# A crystal with a target minimum direct gap from a set of crystals of 5 elements

Which of 13 crystals of 5 elements has a minimum direct gap of 2.09 eV within 0.09 eV is determined by PBEsol calculations in the unnamed plane-wave code, one candidate at a time.

From earlier calculations, the candidates have the following formation energies.

| candidate | formation energy (eV/atom) |
|---|---|
| ZrTiSnPbO6 (Pmm2) | −2.44 |
| Cd2H2BrClO2 (P3m1) | −1.11 |
| ZnAl3GaCdO8 (R3m) | −2.38 |
| ZnAu2SiSe2S2 (C2) | −0.28 |
| SrHfTiPbO6 (Pmm2) | −2.89 |
| YMgGaSnN4 (Pm) | −0.67 |
| Sr2CaGa3Sn3H3 (R3) | −0.49 |
| Rb2Ag2SiGeO6 (C2) | −1.55 |
| Li4TaNb2BiO12 (R3) | −2.31 |
| Sc4AlGaIn4N10 (Pm) | −0.84 |
| Sr2Li2SeSF2 (P4mm) | −2.52 |
| CdCu2SiSe2S2 (Fmm2) | −0.45 |
| CdCu2SiSeS3 (Cm) | −0.50 |

In crystals of 5 elements, earlier results link a higher formation energy mostly to a smaller minimum direct gap. This trend guides which candidate comes next.

ZnAl3GaCdO8 comes first and gives 2.84 eV.

This is too high, so a crystal with a higher formation energy is next: Rb2Ag2SiGeO6, at −1.55 eV/atom. It gives 1.54 eV.

This is too low, so a crystal with a lower formation energy is next: Li4TaNb2BiO12, at −2.31 eV/atom. It gives 2.11 eV.

This crystal satisfies the target within tolerance and is the one sought.